The task is to find the strain along [1-100] under uniaxial stress that puts the density of LiTaO3 (R3c) at 7.41 g/cm³, with a tolerance of 0.01 g/cm³. We calculate with HSE06, using VASP. The available settings are -1, 0, +1 and +2 %. There are no runs at any other setting.

Starting point: 0 %, which gives 7.45 g/cm³. We know that stretching a crystal usually lowers its density. With the current value too high, that points to +1 %, and the run there gives 7.41 g/cm³. That is within the tolerance, so the search stops here.